Identifying a crystal with a given mean nearest-neighbour distance among crystals that contain bismuth

To determine which of 13 crystals that contain bismuth has a mean nearest-neighbour distance of 3.4168 Å (tolerance 0.0600 Å), successive revTPSS calculations were performed in VASP, one candidate at a time.

The candidates and their known mean atomic masses are listed in the table below.

```json
[
  {"candidate": "Sr2AlBiO6", "structure": "Fm-3m", "mean atomic mass (u)": 50.72},
  {"candidate": "BaBiO3", "structure": "cubic perovskite", "mean atomic mass (u)": 78.86},
  {"candidate": "Cs2AgBiBr6", "structure": "Fm-3m", "mean atomic mass (u)": 106.21},
  {"candidate": "AlBiO3", "structure": "R3m", "mean atomic mass (u)": 56.79},
  {"candidate": "GdBi", "structure": "rock salt", "mean atomic mass (u)": 183.12},
  {"candidate": "Sr2Bi", "structure": "I4/mmm", "mean atomic mass (u)": 128.07},
  {"candidate": "YBi2ClO4", "structure": "P4/mmm", "mean atomic mass (u)": 75.79},
  {"candidate": "PtBi", "structure": "NiAs type", "mean atomic mass (u)": 202.03},
  {"candidate": "TlBi", "structure": "CsCl type", "mean atomic mass (u)": 206.68},
  {"candidate": "KMgBi", "structure": "P4/nmm", "mean atomic mass (u)": 90.79},
  {"candidate": "YBi", "structure": "rock salt", "mean atomic mass (u)": 148.94},
  {"candidate": "Au2Bi", "structure": "cubic Laves", "mean atomic mass (u)": 200.97},
  {"candidate": "B4BiP3", "structure": "Amm2", "mean atomic mass (u)": 43.14}
]
```

For crystals that contain bismuth, previous calculations indicate that those with a higher mean atomic mass mostly also have a larger mean nearest-neighbour distance, and the next candidate was chosen on this basis.

The initial candidate was GdBi, whose mean nearest-neighbour distance came out at 3.1606 Å. Since the value was too low, TlBi was calculated next, its mean atomic mass of 206.68 u being higher. The result was 3.3769 Å. As the value lies within the tolerance, this is the crystal sought, found after two runs.